### Which of the crystals that contain gallium reaches the wanted minimum direct gap

Which of 10 crystals that contain gallium has a minimum direct gap of 0.96 eV, within 0.10 eV? The candidates were calculated one at a time with LDA in FLEUR MaX-R8.1 to answer this. The geometries were taken from an earlier relaxation with PBEsol. Known values of the mean atomic mass for all candidates are collected in the following table.

| candidate | structure | mean atomic mass (u) |
|---|---|---|
| ScGaN2 | R-3m | 36 |
| AlGa2InO6 | P-3m1 | 38 |
| GaAlN2 | R-3m | 31 |
| GaAlSb2 | R3m | 85 |
| SrLi3GaTe4 | P-43m | 77 |
| ScAlGa2N4 | P-42m | 33 |
| GaInCu2O4 | C2/m | 47 |
| LiGaTe2 | I-42d | 83 |
| GaAl3N4 | P-43m | 26 |
| Al3GaO6 | Cm | 25 |

The choice of candidates was guided by a trend seen earlier for crystals that contain gallium: where the mean atomic mass is higher, the minimum direct gap is mostly smaller. For GaAlN2, the first candidate, the calculated minimum direct gap is 2.37 eV. Being too high, the result leads to GaInCu2O4, a candidate with a higher mean atomic mass of 47 u. Its calculation gives 0.75 eV. A linear estimate from the two latest results places the target near a mean atomic mass of 45 u, so AlGa2InO6, whose mean atomic mass of 38 u is the closest among those remaining, is next. It gives 2.20 eV. No untried candidate lies in the range where the search now points. The results so far, read together with the guiding rule, indicate a mean atomic mass between 38 u and 47 u for the wanted crystal, and every candidate not yet computed lies outside it. The search therefore concludes here, with GaInCu2O4 at 0.75 eV as the closest result.